Question: at which pressure does NaAlSi (P4/nmm) reach a mean nearest-neighbour distance of 2.628 Å, to within 0.006 Å? The answer comes from PET-OMAD-S calculations run in UPET. We only have calculations at 0, 2, 4 and 6 GPa, so those are the settings to choose from.

At 0 GPa, the first result is 2.745 Å. So far the result is too high. We know that pressure usually brings the atoms closer together, so the search moves to 2 GPa. That run gives 2.697 Å. Going by a straight line through the last two runs, the target should be at about 4.9 GPa. Running at the nearest setting, 4 GPa, gives 2.660 Å. Drawing a straight line through the last two results puts the target near 5.7 GPa. The nearest setting we can use is 6 GPa, with a result of 2.630 Å. It is within the tolerance, so the search is done after four runs.